### Selecting from crystals of space group Pm for a required shear modulus

The question here is which of 11 crystals of space group Pm has a shear modulus of 29.85 GPa, within 2.00 GPa. We calculate the shear modulus for one candidate at a time, using PET-OMat-S in UPET 0.3.1. For each candidate, the formation energy from earlier calculations is listed here.

| candidate | formation energy (eV/atom) |
|---|---|
| Al2GaSb2As | −0.217 |
| Al2BAsN4 | −0.543 |
| CuAg3P4Se4 | −0.072 |
| Ti4PdPt3Si8 | −0.503 |
| Fe2Ni3Pd3 | −0.003 |
| Pd4Ir2SiGe2 | −0.429 |
| In2B2AsP3 | 0.215 |
| Ti3CoNi4Si4 | −0.707 |
| AlGaIn8As8P2 | −0.250 |
| CoNi7Si3Ge | −0.473 |
| FeNiP | −0.496 |

In crystals of space group Pm, as earlier results show, the shear modulus mostly decreases as the formation energy becomes higher. This served as our guide in the search.

The search begins with Pd4Ir2SiGe2. Its shear modulus is 41.69 GPa.

The result is above the target. We therefore pick AlGaIn8As8P2, whose formation energy is higher at −0.250 eV/atom, and obtain 28.52 GPa.

This is within the tolerance of the target value, so this crystal is the one we wanted and no further candidates need to be checked.